Finding the pressure that gives La2GeI2 (R-3m) a chosen lattice parameter a

Goal: find the pressure at which the lattice parameter a of La2GeI2 (R-3m) equals 4.3134 Å to within 0.0100 Å. Method: rev-vdW-DF2 calculations in VASP 6.6.1. Only the following settings can be used in a run: 0, 2, 4, 6 and 8 GPa.

The first run, at 8 GPa, gives 4.2049 Å.

At this point the result is too low. It is known that pressure usually shortens the lattice parameters. Applying this, the next setting is 4 GPa, and the run gives 4.3175 Å.

No further runs are needed, because this value is within the tolerance. In total, the search took two runs.